We determine at what biaxial strain in the (0001) plane the minimum direct gap of Al5As4P (R3m) comes to 1.727 eV within a tolerance of 0.030 eV. The calculations are carried out with PBE in Quantum ESPRESSO 7.5. Runs are available at 0, +1, +2 and +3 % and at no other setting.

Starting at +3 %, we obtain 1.333 eV.

The extreme setting used in the first run produced a value that was too low, which leaves only one side of the range open. The run with +1 % follows and gives 1.732 eV. At +1 % the result of 1.732 eV satisfies the target of 1.727 eV, and no further runs are needed. In total, two runs were made.